Dependence of the volume per atom of Hf5Al2C3 (R-3m) on biaxial strain in the (0001) plane

A target volume per atom of 16.19 Å³, with a tolerance of 0.02 Å³, is set for Hf5Al2C3 (R-3m). The required biaxial strain in the (0001) plane is located by calculations with PBE in Quantum ESPRESSO. No settings other than 0, +0.5, +1 and +1.5 % can be used for runs.

A first run is made at +0.5 % and gives 16.06 Å³.

The value obtained so far is too low. Since stretching a crystal usually gives it more volume, +1.5 % was run next, and 16.30 Å³ was obtained.

A linear estimate from the last two runs places the target at about +1.04 %. The run is made at +1 %, the nearest available setting, and gives 16.18 Å³.

The search is concluded after three runs. The setting +1 % gives 16.18 Å³, which meets the target of 16.19 Å³.